## Adjusting biaxial strain in the (001) plane to reach a target density in Ni3Mo (Pmmn)

The aim is to find the biaxial strain in the (001) plane at which the density of Ni3Mo (Pmmn) reaches 9.603 g/cm³, within 0.010 g/cm³, using HSE06 calculations in the unnamed code. Runs are possible only at the following settings: 0, +0.8, +1.6 and +2.4 %.

At 0 %, the first result is 9.883 g/cm³. The value so far is too high. Because stretching a crystal usually lowers its density, the next run uses +0.8 %, which gives 9.791 g/cm³. Following a linear estimate from the last two results, the target lies near +2.43 %, so the next run is at +2.4 %. It gives 9.602 g/cm³. Here the result falls within the tolerance around the target 9.603 g/cm³, and the search ends.